Which of 11 crystals of four elements had a band gap of 1.28 eV, to within 0.10 eV, was determined by calculating one candidate at a time with r2SCAN0 in VASP 6.6.1. The crystal structures had been relaxed beforehand with PBEsol. The candidates and their known values of mean atomic mass were as follows.

```
candidate,structure,mean atomic mass (u)
AlIn4BN6,P3m1,48
Mg2ZnCdO4,R-3m,36
Na2LiN3O6,Imm2,16
Sc4Al3GaO12,R3,26
Rb6CuAuO2,P-6m2,81
YV2InO8,I-4,36
ZnGeSn2O6,R3,47
Y2ScGaN4,P2/m,44
Zr2HfTiO8,C2/m,45
K2ZnCdAs2,P-6m2,68
MgPb2Se2S,Immm,105
```

Since earlier results for crystals of four elements had mostly paired a higher mean atomic mass with a smaller band gap, this relation was used to pick the next candidate. First, AlIn4BN6 was calculated, giving 2.03 eV. Since the value was above the target, the search moved to a higher mean atomic mass with K2ZnCdAs2, at 68 u, which gave 1.34 eV. This was the crystal that had been looked for, and the search ended.